## A search of crystals that contain sulfur for a given density

The target is a density of 3.51 g/cm³, within 0.10 g/cm³, among 9 crystals that contain sulfur. Calculations with MACE-MPA-0+D3(BJ) in MACE were done for one candidate at a time. The following table lists the known mean atomic mass of each candidate.

```
candidate	mean atomic mass (u)
Hf3TiSe7S (Cm)	97.3
Mg2Al2Te2S3 (P-3m1)	50.4
TiSn4S10 (P-3m1)	56.2
SbSI (Pnma)	93.6
SnSeS (Cc)	76.6
In3Sb3Te2SeS6 (Cm)	82.4
W2Mo2SeS7 (Pm)	71.9
AlGaS3 (Pmn2_1)	38.6
MoSeS (Cm)	69.0
```

For crystals that contain sulfur, earlier results suggest that a higher mean atomic mass usually goes with a higher density. This trend helped to decide which candidate to try next.

1. First, In3Sb3Te2SeS6 was calculated, and the result is 5.45 g/cm³.
2. As this is too high, a crystal with a lower mean atomic mass was needed, and TiSn4S10, at 56.2 u, gives 4.35 g/cm³.
3. The value is above the target, so the next candidate has a lower mean atomic mass. This is Mg2Al2Te2S3 (50.4 u), which gives 3.52 g/cm³.

Since this is within the tolerance, the search ended here with the crystal that was being looked for, having needed three runs.